### The biaxial strain in the (001) plane at which Ga2O3 (C2/m) attains a specified minimum direct gap

This brief records a search for the biaxial strain in the (001) plane that brings the minimum direct gap of Ga2O3 (C2/m) to 2.21 eV, to within 0.04 eV, using PBEsol as implemented in VASP 6.6.1. Only the settings 0, +1.5, +3 and +4.5 % are accessible to the calculations.

Starting at +4.5 %, the value obtained is 1.48 eV. An extreme setting was used for the first run, and the resulting value fell short of the target. The remaining settings all lie on one side of it. Of these, +1.5 % came next and gave 2.00 eV.

On a linear estimate from the last two runs, about +0.3 % is required. The run at 0 %, closest to this, gives 2.23 eV. The value is sufficiently close to the target of 2.21 eV, and the search is complete after three runs.